Which of 12 crystals that contain sodium has a maximum zone-centre phonon frequency without LO shift of 170.3 cm⁻¹, within 30.0 cm⁻¹? We calculate the maximum zone-centre phonon frequency without LO shift for one candidate at a time, using r2SCAN in the unnamed plane-wave code. We already have the volume per atom for each candidate from earlier calculations. Here they are.

| candidate | structure | volume per atom (Å³) |
|---|---|---|
| Na2MoO4 | spinel | 13.312 |
| KNaSe | half-Heusler | 32.346 |
| NaAlS2 | I-42d | 22.519 |
| NaH | rock salt | 13.780 |
| NaCdSi | P4/nmm | 22.983 |
| NaTi2BiO6 | P4mm | 12.639 |
| Na2H6SeSO10 | P1 | 11.082 |
| KNaTa2S6 | P4/mmm | 22.465 |
| ThNaCuS3 | Cmcm | 22.704 |
| Na3Sb | P6_3/mmc | 29.133 |
| Na3N | ReO3 type | 26.104 |
| Na2HfZnO4 | C2/m | 11.521 |

Earlier results for crystals that contain sodium show a trend. Those with a larger volume per atom mostly have a lower maximum zone-centre phonon frequency without LO shift. I used this to choose the next candidate. The first candidate is NaTi2BiO6. Its maximum zone-centre phonon frequency without LO shift comes out as 799.9 cm⁻¹. That value is too high. We move to a larger volume per atom and take NaH, whose volume per atom is 13.780 Å³. The result is 541.7 cm⁻¹. Since the result is too high, we look for a larger volume per atom. NaAlS2 has 22.519 Å³. Its result is 451.3 cm⁻¹. The value is too high, so the next crystal needs a larger volume per atom. We try Na3N (26.104 Å³) and get 386.9 cm⁻¹. This is too high. So we pick a crystal with a larger volume per atom: Na3Sb, with 29.133 Å³. It gives 203.2 cm⁻¹. The result is above the target. The next candidate should have a larger volume per atom. We choose KNaSe, at 32.346 Å³. It gives 156.3 cm⁻¹. This is within the tolerance. So this crystal is the one, found after six runs.